## Going through crystals of space group Cm for one with the wanted shear modulus

Goal: find which of 11 crystals of space group Cm has a shear modulus of 32 GPa, within 1 GPa. We calculate the shear modulus one candidate at a time with r2SCAN+rVV10 in the unnamed plane-wave code. Earlier calculations give the mean nearest-neighbour distance for all candidates, collected in this table.

| candidate | mean nearest-neighbour distance (Å) |
|---|---|
| ZnBe3Te2SeS | 2.27 |
| W2Te3S | 2.56 |
| W4Te5S3 | 2.54 |
| MgSn3O4 | 2.07 |
| Ge3Sn5Te4 | 2.67 |
| Al3In3Bi3As2P | 2.53 |
| Ge7SnTe4 | 2.53 |
| Al3In3Bi3AsP2 | 2.52 |
| W4Te3S5 | 2.48 |
| GeSnPb6Se8 | 2.70 |
| ZnBe3TeSe2S | 2.24 |

Earlier results for crystals of space group Cm show that those with a larger mean nearest-neighbour distance mostly have a lower shear modulus, which helps pick the next candidate. Starting with ZnBe3TeSe2S: 46 GPa. Since the value exceeds the target, the next candidate is W4Te3S5, whose mean nearest-neighbour distance is larger at 2.48 Å. Its result is 35 GPa. From a straight line through the last two results, we'd want a mean nearest-neighbour distance near 2.55 Å. W4Te5S3 comes nearest (2.54 Å) and gives 32 GPa. So this crystal is the one the search was after. Done after three runs.